**Screening films that contain chlorine for a given electron affinity**

Which of 11 films that contain chlorine has an electron affinity of 3.20 eV, within 0.10 eV? The electron affinity is calculated with PBE in Quantum ESPRESSO, one candidate at a time.

The mean nearest-neighbour distance of each candidate is known from earlier calculations. The values are listed below.

```
candidate      crystal structure                     film  mean nearest-neighbour distance (Å)
K3BrCl2(001)                Immm                   20.7 Å                                 3.17
Cs3K2Cl5(110)             P4/mmm                    8.6 Å                                 3.38
Cd3Cl2F4(111)                  –  10 Å, Cl at the surface                                 2.44
Bi4PClO4(010)               C2/m                    3.9 Å                                 2.25
CsCl(110)              rock salt                   17.5 Å                                 3.46
Rb2TiCl6(111)              Fm-3m                    5.9 Å                                 2.60
BaCSNCl(010)              P2_1/m                    9.3 Å                                 1.97
BaBrCl(100)               P4/nmm                    4.9 Å                                 3.12
K2PtCl6(111)               Fm-3m                   11.5 Å                                 2.58
Rb2BrCl(110)              P4/mmm                   14.5 Å                                 3.47
AgCl(001)              rock salt                   14.0 Å                                 2.78
```

In earlier results for films that contain chlorine, the mean nearest-neighbour distance and the electron affinity mostly move in opposite directions. A larger mean nearest-neighbour distance thus points to a smaller electron affinity. This guides the choice.

The first candidate is K3BrCl2(001). Its electron affinity comes out at 1.41 eV. The value falls short of the target. A smaller mean nearest-neighbour distance is called for. K2PtCl6(111) has 2.58 Å and gives 4.75 eV. From the last two results, a linear estimate gives a mean nearest-neighbour distance of about 2.85 Å. Among the remaining crystals, AgCl(001) is nearest, at 2.78 Å. The calculation gives 4.51 eV. The value exceeds the target. A larger mean nearest-neighbour distance is called for. BaBrCl(100) has 3.12 Å and gives 2.19 eV. No crystal was found. The window for the mean nearest-neighbour distance was 2.78 Å to 3.12 Å. This window follows from the data and from the rule behind the search. None of the untried candidates falls inside it. The closest result was 2.19 eV, for BaBrCl(100).